### Matching a desired formation energy within a set of crystals of four elements

The question here is which of 8 crystals of four elements has a formation energy of -1.67 eV/atom, to within 0.07 eV/atom. I calculated the formation energy of the candidates one after another with revPBE, using GPAW 26.7.0. Table 1 lists the mean nearest-neighbour distance of each candidate, taken from earlier calculations.

```json
[
  {"candidate": "ZrZnAgC2 (I-4m2)", "mean nearest-neighbour distance (Å)": 2.1457},
  {"candidate": "LaPb2PO6 (Fm-3m)", "mean nearest-neighbour distance (Å)": 2.0502},
  {"candidate": "Ta2VMoC2 (P3m1)", "mean nearest-neighbour distance (Å)": 2.1397},
  {"candidate": "Li2TaSbO6 (R3)", "mean nearest-neighbour distance (Å)": 1.9962},
  {"candidate": "LuAl2GaO6 (R3)", "mean nearest-neighbour distance (Å)": 1.9557},
  {"candidate": "In3SbAsP (Imm2)", "mean nearest-neighbour distance (Å)": 2.6952},
  {"candidate": "AlInCu2O4 (P-3m1)", "mean nearest-neighbour distance (Å)": 1.9427},
  {"candidate": "ScAlAsP (Pmm2)", "mean nearest-neighbour distance (Å)": 2.4895}
]
```

I chose candidates using a trend seen in earlier results for crystals of four elements: those with a larger mean nearest-neighbour distance mostly also have a higher formation energy.

The first candidate was Li2TaSbO6, for which I obtained a formation energy of -2.02 eV/atom. That is too low. Moving to a larger mean nearest-neighbour distance, I calculated LaPb2PO6, whose mean nearest-neighbour distance is 2.0502 Å, and found -1.70 eV/atom. This crystal is therefore the one I was looking for.